# The biaxial strain in the (001) plane at which Ti3NbSi4 (Pmmm) attains a specified in-plane stress

This brief records a search for the biaxial strain in the (001) plane that brings the in-plane stress of Ti3NbSi4 (Pmmm) to 3.2 GPa, to within 0.4 GPa, using PET-OMat-S as implemented in UPET 0.3.1. Results can be obtained at -2.4, -1.2, +1.2 and +2.4 %. Intermediate or additional settings are not available.

The search begins at -2.4 %, which gives -5.0 GPa. At this stage the result is too low. It is known that more stretching needs more tensile stress. The search therefore moves to +1.2 %, where the value is 2.1 GPa. Moving further in the same direction, the next run is made at +2.4 %, with the result 3.3 GPa. The target is thereby reached within the tolerance, which ends the search after a total of three runs. By interpolation, a value of precisely 3.2 GPa corresponds to roughly +2.30 %.

Table of all runs, listed in the order of execution:

```json
[
  {"strain (%)": -2.4, "in-plane stress (GPa)": -5.0},
  {"strain (%)": 1.2, "in-plane stress (GPa)": 2.1},
  {"strain (%)": 2.4, "in-plane stress (GPa)": 3.3}
]
```